## A target density of states near the Fermi level among crystals of space group Pmmm that contain hafnium

Question: which of 11 crystals of space group Pmmm that contain hafnium has a density of states near the Fermi level of 1.532 states/eV per atom, within 0.020 states/eV per atom? The density of states near the Fermi level is calculated with PBE in Quantum ESPRESSO, one candidate at a time. The mean nearest-neighbour distance of each candidate is known from earlier calculations and listed below.

| candidate | mean nearest-neighbour distance (Å) |
|---|---|
| HfTiSi2 | 2.70 |
| Zr3Hf | 3.16 |
| Hf2NbMoSi4 | 2.61 |
| Hf2VMoSi4 | 2.57 |
| ZrHf2MoSi4 | 2.66 |
| HfTi2VSi4 | 2.59 |
| Hf2TiMoSi4 | 2.61 |
| ZrHfTi2N4 | 2.20 |
| ZrHfNb2N4 | 2.23 |
| HfTiSiGe | 2.70 |
| HfAlB4 | 1.98 |

In earlier results for crystals of space group Pmmm that contain hafnium, mean nearest-neighbour distances and densities of states near the Fermi level mostly rise together. A larger mean nearest-neighbour distance thus suggests a higher density of states near the Fermi level.

1. Starting with HfAlB4, the calculation gives 0.148 states/eV per atom.
2. Since the value is too low, the next candidate has a larger mean nearest-neighbour distance: HfTiSi2, with 2.70 Å. Result: 0.513 states/eV per atom.
3. The result is below the target. A larger mean nearest-neighbour distance is needed, so Zr3Hf (3.16 Å) comes next and gives 1.531 states/eV per atom.

This is the crystal sought, and the search stops here after three runs.